Which biaxial strain in the (001) plane brings GeN2 (Pa-3) to the wanted minimum direct gap?

This report tracks a search: we vary the biaxial strain in the (001) plane for GeN2 (Pa-3) until its minimum direct gap reaches 2.849 eV within 0.010 eV, calculating with LDA in FLEUR. These calculations start from structures that we relax beforehand with r2SCAN. At present the workflow accepts just the settings 0, +0.5, +1 and +1.5 %.

The first run, at +1 %, gives 2.762 eV. We are below the target, but one result cannot show the direction. A second run at +0.5 % gives 2.853 eV. This is within the tolerance, so the search ends.